# Choosing the pressure for a wanted lattice parameter a of Co (fcc)

Question: at which pressure does the lattice parameter a of Co (fcc) reach 3.39 Å, within 0.01 Å? Calculations with PET-OMat-S in UPET answer it. Settings are limited to 0, 5, 10 and 20 GPa.

Starting at 0 GPa gives 3.52 Å. The value so far is too high. Since pressure usually shortens the lattice parameters, the next run uses 10 GPa, which gives 3.39 Å. The target, 3.39 Å, is reached within tolerance, so the search ends here after two runs.